This entry seeks a crystal with a density of 3.427 g/cm³, within 0.200 g/cm³, among 9 crystals that contain silicon. Each candidate is calculated in turn with PBE, using the unnamed code. The known mean atomic masses of the candidates are as follows.

| candidate | structure | mean atomic mass (u) |
|---|---|---|
| Co2Si | Pnma | 49 |
| ScSi2O3 | I4/mmm | 25 |
| Mg6CuSi | Amm2 | 30 |
| Hf4Si | I4/m | 148 |
| Si5O12 | P2 | 20 |
| VSi2 | Fddd | 36 |
| MoSi2 | P6_222 | 51 |
| SiGe2 | P6_3/mmc | 58 |
| Cs3Si | Cu3Au type | 107 |

For crystals that contain silicon, earlier calculations indicate that the density is mostly higher where the mean atomic mass is higher. The selection of candidates follows this trend.

1. The first candidate is VSi2, with a density of 4.639 g/cm³.
2. The value lies above the target, so Si5O12, whose mean atomic mass of 20 u is lower, is calculated next, giving 2.449 g/cm³.
3. The straight line through the two most recent results meets the target at a mean atomic mass of about 27 u. Nearest of the rest is ScSi2O3, at 25 u, with a result of 3.416 g/cm³.

This crystal meets the target within the tolerance and is the one sought, found after three runs.